Screening crystals that contain tin by maximum zone-centre phonon frequency without LO shift

Which of 14 crystals that contain tin has a maximum zone-centre phonon frequency without LO shift of 710.15 cm⁻¹, within 50.00 cm⁻¹? We calculate the maximum zone-centre phonon frequency without LO shift for one candidate at a time with PBEsol in the unnamed plane-wave code. The table below lists the volume per atom of each candidate from earlier calculations.

```json
[
  {"candidate": "YPtSn", "structure": "half-Heusler", "volume per atom (Å³)": 23.588},
  {"candidate": "BaSn3", "structure": "Cu3Au type", "volume per atom (Å³)": 29.126},
  {"candidate": "Mg2Sn", "structure": "antifluorite", "volume per atom (Å³)": 25.586},
  {"candidate": "HfSn3O8", "structure": "C222", "volume per atom (Å³)": 13.839},
  {"candidate": "CuAg2Sn", "structure": "Pm", "volume per atom (Å³)": 16.809},
  {"candidate": "SnCO4", "structure": "P2", "volume per atom (Å³)": 10.643},
  {"candidate": "Si5Sn7", "structure": "C2", "volume per atom (Å³)": 27.996},
  {"candidate": "MgSn3C4N8", "structure": "R-3m", "volume per atom (Å³)": 14.484},
  {"candidate": "MgSn2As2", "structure": "R-3m", "volume per atom (Å³)": 23.605},
  {"candidate": "MnSnO3", "structure": "R-3", "volume per atom (Å³)": 11.941},
  {"candidate": "Sn5C3", "structure": "P-43m", "volume per atom (Å³)": 20.036},
  {"candidate": "HfSnPb2O6", "structure": "Pmm2", "volume per atom (Å³)": 13.925},
  {"candidate": "Si7Sn", "structure": "P3m1", "volume per atom (Å³)": 21.552},
  {"candidate": "InCuSn2", "structure": "P4/mmm", "volume per atom (Å³)": 22.201}
]
```

Within crystals that contain tin, earlier results show that the maximum zone-centre phonon frequency without LO shift is mostly lower when the volume per atom is larger. Candidates are chosen with this in mind.

First we calculate YPtSn: the maximum zone-centre phonon frequency without LO shift is 175.31 cm⁻¹. Since the value is below the target, the next choice is CuAg2Sn, whose volume per atom is smaller at 16.809 Å³. The result is 179.00 cm⁻¹. The value is too low. SnCO4, with a smaller volume per atom of 10.643 Å³, comes next and gives 1328.18 cm⁻¹. Drawing a straight line through the last two results gives a volume per atom of about 13.959 Å³ for the target. Next, then, is HfSnPb2O6 (13.925 Å³), with 728.13 cm⁻¹. This crystal meets the target of 710.15 cm⁻¹, and the search stops here.